Finding the biaxial strain in the (100) plane that gives Fe3Co2 (Fmmm) a chosen density

At which biaxial strain in the (100) plane does the density of Fe3Co2 (Fmmm) reach 8.655 g/cm³, within 0.010 g/cm³? This section answers the question with PBEsol calculations in VASP. The set of allowed settings is limited to -2, -1, 0, +1 and +2 %.

At 0 %, the first run gives a value of 8.725 g/cm³.

At this point the value is too high. It is known that stretching a crystal usually lowers its density, so the search moves to +1 %. The result there is 8.658 g/cm³. That is close enough to 8.655 g/cm³, and no further runs are needed.